We search 13 films with (110) faces for one with an electron affinity of 3.908 eV, give or take 0.070 eV, running PBE+D3(BJ) in VASP for one candidate at a time. We take structures that were relaxed beforehand with PBE, not with the method of these calculations. The band gaps of the candidates come from earlier calculations and are listed below.

| candidate | crystal structure | film | band gap (eV) |
|---|---|---|---|
| CdS(110) | zinc blende | 16.5 Å | 1.372 |
| SrCa2F6(110) | Immm | 13.0 Å | 6.484 |
| CdSe(110) | zinc blende | 13.2 Å | 1.112 |
| ZnSe2(110) | Pa-3 | 9.0 Å | 0.861 |
| ZnGeP2(110) | I-42d | 7.8 Å | 0.715 |
| InAgSe2(110) | I-42d | 4.4 Å | 1.812 |
| SnSeS(110) | Imma | 10.8 Å | 0.554 |
| MgO(110) | rock salt | 4.5 Å | 1.217 |
| Ge5Sn5H4(110) | – | 11 Å, H-capped, H at the surface | 0.329 |
| HgSe(110) | zinc blende | 11.1 Å | 0.312 |
| AgGaS2(110) | I-42d | 4.1 Å | 2.445 |
| GaSb(110) | zinc blende | 13.2 Å | 0.390 |
| AlCuTe2(110) | I-42d | 8.6 Å | 0.992 |

Earlier results for films with (110) faces show that those with a larger band gap mostly have a smaller electron affinity. This guides the choice of candidates.

The calculation for ZnSe2(110), our first pick, gives 4.355 eV. The result lies above the target. Next is InAgSe2(110), whose band gap is larger (1.812 eV), and it yields 4.045 eV. We fit a straight line to the last two results and find a band gap of about 2.232 eV. Among the rest, AgGaS2(110) (2.445 eV) is nearest. It gives 3.885 eV. This crystal is the one the search looks for, so it stops here.